Finding the share of Co replaced by Ni at which MnAlCo2 (Heusler) reaches a target maximum atomic spin moment

The goal is a maximum atomic spin moment of 2.776 μB for MnAlCo2 (Heusler), within 0.030 μB, by adjusting the share of Co replaced by Ni. The runs below were done with PBEsol in the unnamed code. Runs can be set up at 0, 6.25, 12.5 and 25 %, but not at any setting other than these.

At 0 % the result is 2.589 μB. At an end of the range, the first value was too low. There is nothing further out to try, so the search steps inward to 12.5 %, where the value is 2.692 μB.

Drawing a straight line through the last two points puts the target near 22.7 %. I used 25 %, the closest available setting, and got 2.837 μB. No setting hits the target. The target of 2.776 μB lies between the results for 12.5 % and 25 %, which are neighbouring settings, but neither result is within tolerance. The closest is 25 %, with 2.837 μB. A straight line between the two results reaches the target at about 19.7 %.